The search described below seeks the biaxial strain in the (001) plane at which NiSe (rock salt) has a Fermi velocity of 6.98 ×10⁵ m/s, within 0.01 ×10⁵ m/s, with every run done with PBEsol in GPAW. Runs are available at 0, +0.5, +1 and +1.5 % and at no other settings, which means the setting in question can only be one of these.

The initial run is made at 0 % and gives 7.10 ×10⁵ m/s. The first run sat at one end of the available settings, and its value came out too high. That left settings on one side only, so the search moved to +0.5 %, which gave 7.05 ×10⁵ m/s. A straight line through the last two runs reaches the target at about +1.20 %, so the nearest available setting, +1 %, is taken next and gives 6.99 ×10⁵ m/s. Since the value is within the tolerance, the search ends at this run, having used three runs in total.

Each run mentioned above appears in the table that follows, listed in the sequence in which it was made.

| strain (%) | mean Fermi velocity (×10⁵ m/s) |
|---|---|
| 0 | 7.10 |
| 0.5 | 7.05 |
| 1 | 6.99 |